We look for the thickness of a film with (11-20) faces that gives InAg (P3m1) a surface energy of 0.509 J/m², within 0.003 J/m². Each run is a PET-MAD-S 1.6 calculation in UPET. Runs were possible at a fixed set of settings only. These were 4.9, 6.5, 8.2 and 9.8 Å.

At 6.5 Å, the calculation gives 0.516 J/m².

The result is above the target. We need a second point to learn the direction. At 4.9 Å, we get 0.586 J/m².

This made things worse. A run on the other side, at 8.2 Å, gives 0.508 J/m².

That meets the target of 0.509 J/m², so the search is over.